### Screening crystals that contain tin for a target effective electron mass

The task was to identify which of 9 crystals that contain tin has an effective electron mass of 0.62 mₑ within 0.01 mₑ. The effective electron mass was computed successively for individual candidates with revPBE in SIESTA.

The minimum direct gap of each candidate, known from earlier calculations, is listed in the following table.

| candidate | minimum direct gap (eV) |
|---|---|
| SnSiO3 (cubic perovskite) | 2.30 |
| Ca2ZrSnO6 (P4/mmm) | 2.49 |
| TiSnPb2O6 (P4/mmm) | 1.73 |
| GeSnO4 (I-4) | 2.80 |
| ZrSnPb2O6 (P4/mmm) | 2.05 |
| CaSnF6 (R-3) | 4.96 |
| CdSnSeS (Pmm2) | 1.17 |
| Sr2HfSnN4 (C2/m) | 0.95 |
| Al2Ga2SnO8 (C2/m) | 2.29 |

Among crystals that contain tin, a larger minimum direct gap has mostly been found together with a larger effective electron mass in earlier results, and the selection of candidates was guided accordingly.

The first candidate, Ca2ZrSnO6, gives an effective electron mass of 0.31 mₑ. Since the result is too low, CaSnF6, whose minimum direct gap is larger at 4.96 eV, was calculated next, giving 0.93 mₑ. Since the result is too high, GeSnO4, whose minimum direct gap is smaller at 2.80 eV, was calculated next, giving 0.63 mₑ. This agrees with the target of 0.62 mₑ within the tolerance, so this crystal is the one sought, identified after three runs.